The question is which of 13 crystals that contain lead has a maximum zone-centre phonon frequency without LO shift of 195 cm⁻¹, within 30 cm⁻¹. The maximum zone-centre phonon frequency without LO shift was calculated for one candidate at a time, with PBEsol in the unnamed plane-wave code. The candidates and their known mean atomic masses are as follows.

| candidate | structure | mean atomic mass (u) |
|---|---|---|
| Mn3Ge2Pb | P6/mmm | 86 |
| LiPbBO4 | I-4 | 41 |
| CdCu2PbTeS3 | Cm | 84 |
| Tl2Pb3O5F2 | I4/mmm | 96 |
| PbBrF | P4/nmm | 102 |
| SnPb3S4 | C2/m | 109 |
| SnPb3Se4 | C2/m | 132 |
| Ba2ZrPbO6 | P4/mmm | 67 |
| Zn2PbTe2Se | Cm | 112 |
| ZnPb2H6 | I4/mmm | 54 |
| Hf3PbO8 | Immm | 73 |
| Si5PbC6 | P3m1 | 35 |
| HfNbPb2O6 | Pmm2 | 78 |

For crystals that contain lead, previous results indicate that the mean atomic mass and the maximum zone-centre phonon frequency without LO shift tend to move in opposite directions: where the mean atomic mass is higher, the maximum zone-centre phonon frequency without LO shift is mostly lower. This informs the order of candidates.

The first candidate is Si5PbC6, with a calculated maximum zone-centre phonon frequency without LO shift of 933 cm⁻¹. That is too high, so the next candidate should have a higher mean atomic mass: Tl2Pb3O5F2, at 96 u. It gave 580 cm⁻¹. Since the result is above the target, I chose a crystal with a higher mean atomic mass, namely SnPb3Se4 (132 u), which gave 143 cm⁻¹. Since the result is below the target, I chose a crystal with a lower mean atomic mass, namely Zn2PbTe2Se (112 u), which gave 203 cm⁻¹. That matches the target of 195 cm⁻¹, so this crystal is the one looked for.